A search by volume per atom among crystals of three elements

Among 14 crystals of three elements, we look for one that reaches a volume per atom of 17.9 Å³, within 0.5 Å³, calculating each candidate with PBE in VASP. The table below lists the mean atomic mass of each candidate, which is already known:

| candidate | mean atomic mass (u) |
|---|---|
| TaNbC (P3m1) | 95.29 |
| CuAsS (Pnma) | 56.84 |
| Li2MgCd (Heusler) | 37.65 |
| Al4SbAs3 (Cm) | 56.81 |
| Pb3SeS2 (Imm2) | 127.45 |
| SmZn2Ni2 (P4/nmm) | 79.70 |
| Hg2NF (R3m) | 108.55 |
| Si4GeC3 (P-43m) | 27.63 |
| TmNi9Si2 (I4_1/amd) | 62.78 |
| MgMn6P4 (Amm2) | 43.44 |
| LiNbO3 (R3m) | 29.57 |
| PrIn6Fe6 (Immm) | 89.61 |
| Al9CuAg2 (P4/mmm) | 43.51 |
| Al2NiRu (P4/mmm) | 53.43 |

Earlier results for crystals of three elements show that those with a higher mean atomic mass mostly have a larger volume per atom, and this guides the choice of the next candidate.

The search starts with MgMn6P4, whose volume per atom comes out as 12.3 Å³.

The value falls short, so the search moves to a higher mean atomic mass. SmZn2Ni2, at 79.70 u, returns 16.5 Å³.

A straight line through the last two results puts the target at a mean atomic mass of about 91.79 u. Among the crystals left, PrIn6Fe6 comes nearest with 89.61 u, and it gives 17.8 Å³.

With 17.8 Å³, PrIn6Fe6 meets the target of 17.9 Å³, and the search ends after three runs.